### The mean nearest-neighbour distance of crystals of space group P-4m2: looking for a target value

Out of 10 crystals of space group P-4m2, I looked for one with a mean nearest-neighbour distance of 1.97 Å, within 0.03 Å. Each candidate was calculated in turn using MACE-MPA-0 in MACE 0.3.16.

The mean atomic mass of each candidate is already known and is listed in the table below.

```json
[
  {"candidate": "Cd2SeS", "mean atomic mass (u)": 84},
  {"candidate": "La2CuAgSb4", "mean atomic mass (u)": 117},
  {"candidate": "Ti2CuAuSi4", "mean atomic mass (u)": 59},
  {"candidate": "TiAl2Co2W", "mean atomic mass (u)": 67},
  {"candidate": "HfTiO4", "mean atomic mass (u)": 48},
  {"candidate": "CdCuS2", "mean atomic mass (u)": 60},
  {"candidate": "TlCuTe2", "mean atomic mass (u)": 131},
  {"candidate": "ZrTa2GeO8", "mean atomic mass (u)": 54},
  {"candidate": "Mg3MnTe4", "mean atomic mass (u)": 80},
  {"candidate": "FeCo3Ni3Pt", "mean atomic mass (u)": 75}
]
```

The choice of candidates was guided by earlier results for crystals of space group P-4m2, in which a higher mean atomic mass is mostly accompanied by a larger mean nearest-neighbour distance.

First, CdCuS2 was calculated, and the result is 2.36 Å. Since the result is too high, I moved to HfTiO4, whose mean atomic mass is lower at 48 u, and this gives 1.98 Å. The result is within the tolerance of the target, which means this is the crystal being looked for. The search took two runs.